At which biaxial strain in the (001) plane does the mean nearest-neighbour distance of Sc2AlInN4 (Pmm2) come to 2.1553 Å, within 0.0020 Å? The question was answered with PBEsol calculations carried out in VASP. Runs are available at -2.4, -1.6, -0.8 and 0 % and at no other settings, which means the setting in question can only be one of these.

The initial run is made at -1.6 % and gives 2.1512 Å. It is known that stretching a crystal usually moves its atoms apart. With the current value too low, this pointed the search toward 0 %, and the run there gave 2.1677 Å.

The runs at -1.6 % and 0 % fall on either side of the target, and a run at -0.8 %, between them, gives 2.1598 Å. Here the search stops short of success: the target 2.1553 Å lies between the results for -1.6 % and -0.8 %, with no setting in between, and neither result is within the tolerance. The closer one is -1.6 %, at 2.1512 Å, and linear interpolation suggests about -1.22 %.